Calculations with MACE-MPA-0, run in MACE 0.3.16, are used to find the pressure that gives AlCuTe2 (P3m1) a lattice parameter c of 6.934 Å within 0.010 Å. The available settings are limited to 0, 2, 4 and 6 GPa, and no runs can be made at other values.

The first run, at 0 GPa, gives 7.086 Å. The value obtained is too high. Physically, pressure usually shortens the lattice parameters. The search accordingly proceeds to 4 GPa, with a result of 6.929 Å. Since this is within the tolerance, the search is closed, having taken two runs in total.